Target: a lattice parameter a of 3.34 Å ± 0.01 Å for NbP (I4_1md). Parameter varied: share of P replaced by As. Method: PBE, VASP. The available settings are limited to 0, 25, 62.5, 87.5 and 100 %, and each run uses one of these.

Run 1, at 62.5 %, gives 3.43 Å. This is too high. As the direction is not yet known, a second run is made at 100 %, giving 3.47 Å. Wrong direction, reversed. Next run at 25 %: 3.38 Å. Not far enough yet. The next setting, 0 %, lies further in the same direction and returns 3.34 Å. This meets the target of 3.34 Å: at 0 % the result is 3.34 Å, after four runs in all.